Goal: one of 12 crystals that contain hafnium with a maximum zone-centre phonon frequency without LO shift of 394.38 cm⁻¹, within 20.00 cm⁻¹. Candidates are calculated singly with optB88-vdW in CP2K.

The mean nearest-neighbour distance of each candidate is known from earlier calculations and is listed below.

```
candidate,structure,mean nearest-neighbour distance (Å)
HfTeSe,C2/m,2.75
HfWN2,P-6m2,2.19
HfMoN2,P-6m2,2.21
HfC,rock salt,2.32
Zr3HfSe8,P-3m1,2.69
Hf3Te5Se,R3,2.81
HfS2,CdI2 type,2.54
HfSiC2,P3m1,1.99
HfSiC2,R3m,1.97
HfWSe4,Cm,2.60
HfB2,P6/mmm,2.05
ZrHfSe3S,P3m1,2.65
```

For crystals that contain hafnium, earlier results link a larger mean nearest-neighbour distance to a lower value of maximum zone-centre phonon frequency without LO shift in most cases. I pick candidates with this in mind.

First I calculate Hf3Te5Se and get 186.71 cm⁻¹. Too low, so I move to a smaller mean nearest-neighbour distance and pick HfS2 (2.54 Å). The result is 328.67 cm⁻¹. A straight line through the last two results puts the target at a mean nearest-neighbour distance of about 2.42 Å. Of the candidates left, HfC comes nearest, with 2.32 Å, and it gives 408.08 cm⁻¹. That matches the target of 394.38 cm⁻¹ within the tolerance, and I stop after three runs.